We have 14 crystals of space group R-3m that contain boron and want one with a density of states near the Fermi level of 0.20 states/eV per atom, allowing 0.01 states/eV per atom. Calculations with r2SCAN in the unnamed plane-wave code are made for one candidate at a time. Earlier calculations have already provided the mean nearest-neighbour distance for all candidates. They are collected in the following table.

<table>
<tr><th>candidate</th><th>mean nearest-neighbour distance (Å)</th></tr>
<tr><td>WB3</td><td>1.870</td></tr>
<tr><td>Al2CoB6</td><td>1.930</td></tr>
<tr><td>Al2NiB6</td><td>1.915</td></tr>
<tr><td>InBP2</td><td>2.377</td></tr>
<tr><td>ReB2</td><td>1.913</td></tr>
<tr><td>Mg2Ni3B</td><td>2.315</td></tr>
<tr><td>Ta2BP</td><td>2.352</td></tr>
<tr><td>Al2CuB6</td><td>1.943</td></tr>
<tr><td>WB2</td><td>1.935</td></tr>
<tr><td>HfNbB2</td><td>2.335</td></tr>
<tr><td>MoB2</td><td>1.933</td></tr>
<tr><td>VB2</td><td>1.872</td></tr>
<tr><td>Al2RuB6</td><td>1.944</td></tr>
<tr><td>SnB3</td><td>1.904</td></tr>
</table>

We let earlier results for crystals of space group R-3m that contain boron guide the choice. In those, a larger mean nearest-neighbour distance mostly came with a higher density of states near the Fermi level.

1. The first candidate is InBP2, and its density of states near the Fermi level comes out as 0.36 states/eV per atom.
2. This is too high, so we turn to a crystal with a smaller mean nearest-neighbour distance: Al2RuB6, whose mean nearest-neighbour distance is 1.944 Å. It gives 0.43 states/eV per atom.
3. Here the rule of thumb fails: the result for Al2RuB6 moved away from the target. The mean nearest-neighbour distance alone does not fix the outcome, and we keep searching. Since we are above the target, we choose a crystal with a smaller mean nearest-neighbour distance. WB3, at 1.870 Å, gives 0.09 states/eV per atom.
4. A straight line through the last two results puts the target at a mean nearest-neighbour distance of about 1.894 Å. Among the crystals left, SnB3 comes nearest, with 1.904 Å, and it gives 0.23 states/eV per atom.
5. Too high, then, and so the next candidate should have a smaller mean nearest-neighbour distance. We take VB2 (1.872 Å) and find 0.19 states/eV per atom.

The search is finished, since this crystal comes close enough to 0.20 states/eV per atom. It took five runs.